Matching a target maximum zone-centre phonon frequency without LO shift within a set of crystals of space group R3m

Which of 9 crystals of space group R3m has a maximum zone-centre phonon frequency without LO shift of 211.60 cm⁻¹, within 20.00 cm⁻¹? We calculate the maximum zone-centre phonon frequency without LO shift one candidate at a time with SevenNet-0 in SevenNet.

Here are the candidates together with their known mean atomic mass.

| candidate | mean atomic mass (u) |
|---|---|
| Sc2O3 | 28 |
| TaNbSiC | 78 |
| BaSnO2F2 | 54 |
| LiMg5O3F5 | 19 |
| TiNb3CN3 | 48 |
| Ti4CrFe2Ir | 68 |
| Ga5SbAs4 | 77 |
| NiSnSb2 | 105 |
| ZnCd4Te4Se | 110 |

In earlier results for crystals of space group R3m, mean atomic mass and maximum zone-centre phonon frequency without LO shift mostly move in opposite directions: a higher mean atomic mass tends to mean a lower maximum zone-centre phonon frequency without LO shift.

We start with ZnCd4Te4Se, whose maximum zone-centre phonon frequency without LO shift comes out as 165.15 cm⁻¹. Since the result is below the target, we pick a crystal with a lower mean atomic mass, namely NiSnSb2 (105 u). It gives 225.83 cm⁻¹. That matches the target of 211.60 cm⁻¹, so this is the crystal we were looking for, found after two runs.